We search 14 crystals of space group P6_3/mmc for one with a density of 1.2 g/cm³, within 0.3 g/cm³, and calculate the density with LDA in VASP for one candidate at a time. The following table gives the known mean atomic mass for each candidate.

```
candidate  mean atomic mass (u)
BaS                          85
Si                           28
BaSn3                       123
Ti3C2                        34
Pd                          106
Al3Ir                        68
KCl                          37
Na                           23
Cu3Sn                        77
MnO2                         29
AlP                          29
KBr                          60
Rb                           85
KF                           29
```

The choice follows a trend from earlier results for crystals of space group P6_3/mmc: where the mean atomic mass is higher, the density is mostly higher.

1. The search begins with BaSn3. Its density is 6.9 g/cm³.
2. We are above the target and move to a lower mean atomic mass: Al3Ir, at 68 u, yields 7.6 g/cm³.
3. Al3Ir does not follow the rule of thumb: its result moves away from the target. Other factors besides mean atomic mass play a part, and we keep searching. To bring the value down, we take Na, a crystal with a lower mean atomic mass of 23 u. The result is 1.1 g/cm³.

The result identifies this crystal as the one sought, which completes the search.